This search asks at which share of Si replaced by Ge Si (diamond) reaches a lattice parameter a of 5.684 Å, within 0.010 Å. VASP 6.6.1 with r2SCAN supplies the values. The available runs use 0, 25, 62.5, 87.5 and 100 %, and nothing lies in between.

A first run at 0 % returns 5.440 Å. The search starts at the end of the available range, but the value there is too low. As a result, every remaining candidate lies on one side, and 25 % comes next. It yields 5.495 Å. We continue in the same direction to 62.5 %, since the last step did not go far enough. The result is 5.583 Å. Still not far enough, so the search moves further to 100 %, which gives 5.678 Å. That is close enough to the target of 5.684 Å, and the search ends here.